Task: among 8 crystals of space group I-4m2, find one with a minimum direct gap of 2.442 eV, within 0.200 eV. Each candidate is calculated separately with PBE0@PBE in GPAW. Structures were not relaxed with the method used here but earlier, with PBE. Known in advance is the mean atomic mass of each candidate, as listed here:

```
candidate  mean atomic mass (u)
NbSi2BiO8                    41
AlB2N3                       15
AlGa2Sb3                     89
ZrHfGe2O8                    45
YTaGe2O8                     45
AlIn2P3                      58
AlGa2P3                      43
AlGa2As3                     65
```

The choice is guided by earlier results for crystals of space group I-4m2, where a smaller minimum direct gap is mostly found together with a higher mean atomic mass. The first candidate is AlGa2As3, with a minimum direct gap of 1.925 eV. With the value below the target, AlIn2P3 is chosen for its lower mean atomic mass of 58 u. It yields 2.567 eV. Since the result lies within the tolerance, the search is over and this crystal is the one sought.